## Target minimum direct gap in crystals of three elements: a candidate search

The question is which of 12 crystals of three elements has a minimum direct gap of 0.9 eV, within 0.1 eV. The minimum direct gap is calculated for one candidate at a time with r2SCAN+rVV10 in VASP 6.6.1. The crystal structures had been relaxed beforehand with rev-vdW-DF2, a different method from the one used here.

The mean atomic mass is already known for every candidate and is listed below.

```
candidate  structure  mean atomic mass (u)
ZnSnS2         P-6m2                  62.1
Sb2TeSe2         R3m                 105.8
B2SbN3      P6_3/mcm                  30.9
CdSnS2         P-6m2                  73.8
GeSnO2          P4mm                  55.8
MgIn2S4       P6_3mc                  54.6
Bi2SO2           R3m                  96.4
Sc2SnTe4       I-4m2                 102.7
MgPbO2          P4mm                  65.9
SnBi4Te7       P-3m1                 154.0
GeBi4Te7       P-3m1                 150.1
B6PN5          P-62m                  13.8
```

Among crystals of three elements, minimum direct gap mostly falls as mean atomic mass rises according to earlier results. This trend was used to pick the next candidate.

CdSnS2 was calculated first and gives 0.7 eV.

As the result is below the target, ZnSnS2 was chosen next for its lower mean atomic mass (62.1 u). This gives 0.7 eV.

Too low a value is obtained, so the search moves to a lower mean atomic mass. MgIn2S4, at 54.6 u, gives 0.9 eV.

This crystal meets the tolerance and is the one that was looked for.